Which of the crystals with the fluorite structure has the wanted maximum zone-centre phonon frequency without LO shift

Which of 10 crystals with the fluorite structure has a maximum zone-centre phonon frequency without LO shift of 207.0 cm⁻¹, within 20.0 cm⁻¹? The maximum zone-centre phonon frequency without LO shift is calculated for one candidate at a time with MACE-MPA-0 in MACE. Earlier calculations give the volume per atom of each candidate, as listed below.

| candidate | volume per atom (Å³) |
|---|---|
| CoGe2 | 15.1 |
| NiW2 | 15.8 |
| PtSn2 | 23.5 |
| ScH2 | 9.0 |
| HfO2 | 10.9 |
| CoMo2 | 15.5 |
| ZrO2 | 11.4 |
| TiO2 | 9.4 |
| NiRu2 | 14.8 |
| CoSi2 | 13.0 |

Earlier results for crystals with the fluorite structure show that those with a larger volume per atom mostly have a lower maximum zone-centre phonon frequency without LO shift. This rule guides the choice of the next candidate.

We start with NiW2, which gives 177.3 cm⁻¹.

The value is short of the target, so a crystal with a smaller volume per atom comes next. For CoMo2, with 15.5 Å³, the result is 159.6 cm⁻¹.

The result for CoMo2 moved away from the target, against the rule of thumb. So the volume per atom does not decide everything. The search continues. To raise the result, we choose a smaller volume per atom. The candidate NiRu2 (14.8 Å³) gives 244.3 cm⁻¹.

The value exceeds the target, so a crystal with a larger volume per atom comes next. For CoGe2, with 15.1 Å³, the result is 216.2 cm⁻¹.

The result lies within the tolerance around the target, which makes this crystal the answer to the search.